At which biaxial strain in the (0001) plane does the strain normal to the plane of Ag3AsSe3 (R3c) come to 1.367 %, within 0.300 %? We answer this with calculations using PET-MAD-S 1.6 in UPET 0.3.1. Runs are possible only at -1.5, -0.75, +0.75 and +1.5 %, and the search therefore stays within this set.

At +1.5 %, the first calculation yields −2.312 %.
The current value is too low. Since a crystal that is stretched in a plane usually gets thinner across it, the search moves to +0.75 %, which gives −1.215 %.
The last two runs define a line that meets the target at roughly −1.02 %. We take the nearest setting, −0.75 %, and get 1.381 %.
The result meets the target of 1.367 % within the tolerance, so the search stops here.

The following table records each run in the sequence in which it takes place.

\begin{tabular}{lr}
\hline
strain (\%) & normal strain (\%) \\
\hline
1.5 & -2.312 \\
0.75 & -1.215 \\
-0.75 & 1.381 \\
\hline
\end{tabular}